**Screening crystals of three elements for a chosen volume per atom**

Which of these 11 crystals of three elements has a volume per atom of 18.4 Å³, within 0.6 Å³? We calculate the volume per atom one candidate at a time with PBE in VASP 6.6.1.

The mean atomic mass of each candidate is already known and listed here.

```
candidate         mean atomic mass (u)
CaV3P (Pm-3m)                    44.78
CdGeAs2 (I-42d)                  83.72
Ga4AsP3 (P1)                     55.84
HfSeS4 (F-43m)                   64.28
LiBe3H6 (P4_2/m)                  4.00
Ga4PN3 (P3m1)                    43.99
AgPbCl4 (P4/mmm)                 76.14
Sn2TeS3 (P-3m1)                  76.87
Cd2SeO (R-3m)                    79.95
ZrZn4N (P-6m2)                   61.13
Zr3SnO8 (P1)                     43.36
```

We can use what is known for crystals of three elements. In earlier results, those with a higher mean atomic mass mostly had a larger volume per atom, so that is how we pick.

1. For Ga4AsP3, the first candidate, the volume per atom is 21.6 Å³.
2. Too high, which points to a lower mean atomic mass. Ga4PN3, at 43.99 u, gives 13.8 Å³.
3. From the last two results, a straight line gives a mean atomic mass of about 50.98 u. Closest among the rest is CaV3P at 44.78 u, which gives 18.5 Å³.

The search stops with this crystal, since it is the one we were looking for.